The search covers 10 crystals of four elements. The goal is a longitudinal speed of sound of 4.88 km/s within 0.10 km/s, calculated for each candidate in turn with PBEsol in VASP 6.6.1.

For each candidate you already know the mean atomic mass, as listed here.

| candidate | structure | mean atomic mass (u) |
|---|---|---|
| In3BAs2P2 | Pmm2 | 71 |
| GaIn3SbP3 | Amm2 | 79 |
| ZnInAgTe3 | Cm | 112 |
| Cd2HgTe2Se | P3m1 | 127 |
| GaCd2AgS4 | I-42m | 66 |
| MgTiIn2N4 | P-6m2 | 45 |
| TiNi4SiO8 | F-43m | 31 |
| MgZnSeS | R3m | 50 |
| ScGa2InO6 | P-3m1 | 40 |
| ScAlIn2N4 | Pm | 45 |

The choice follows a trend from earlier results for crystals of four elements. Where the mean atomic mass is higher, the longitudinal speed of sound is mostly lower.

First you compute ZnInAgTe3 and get 3.42 km/s.

To raise the value, you take GaIn3SbP3, with a lower mean atomic mass (79 u), and obtain 4.57 km/s.

A straight line through the last two results puts the target at a mean atomic mass of about 70 u. Of the candidates left, In3BAs2P2 comes nearest with 71 u, and it gives 4.50 km/s.

With In3BAs2P2, the value moves the wrong way. The mean atomic mass does not tell the whole story, so you keep searching. Since the value falls short of the target, GaCd2AgS4 comes next, with a lower mean atomic mass of 66 u. It gives 4.37 km/s.

The rule of thumb fails for GaCd2AgS4, whose result lies further from the target. Other factors besides the mean atomic mass matter, and the search continues. To raise the value, you take MgZnSeS, with a lower mean atomic mass (50 u), and obtain 4.91 km/s.

The value is close enough to 4.88 km/s, so this crystal is the answer.